## Worked example: a target mean nearest-neighbour distance among crystals that contain nitrogen

Exercise: which of 12 crystals that contain nitrogen has a mean nearest-neighbour distance of 2.9004 Å, within 0.0100 Å? The mean nearest-neighbour distance is calculated with PBE in Quantum ESPRESSO, one candidate at a time. The table below lists the mean atomic mass of each candidate, known in advance.

```
candidate,structure,mean atomic mass (u)
TiMoN,Imma,53
Ni4N,Pm-3m,50
Al5InN6,C2/m,28
MgSiN2,P3m1,20
NbRuCN,P3m1,55
Ta2NbN3,P-62m,83
Ga3SbN2,P3m1,60
Ti4CN,C2/m,36
Zr2HfCN2,Imm2,67
Sc2Al2GaN5,C2/m,28
TiMoCN,R3m,42
Ba6GeTeN2,P-6m2,105
```

For crystals that contain nitrogen, earlier results show that those with a higher mean atomic mass mostly have a larger mean nearest-neighbour distance, so the choice follows mean atomic mass.

1. We start with Ta2NbN3: 2.2313 Å.
2. The result is below the target, so we move to a higher mean atomic mass and take Ba6GeTeN2, at 105 u. Result: 2.9067 Å.

Its value matches 2.9004 Å within the tolerance, so this is the crystal looked for.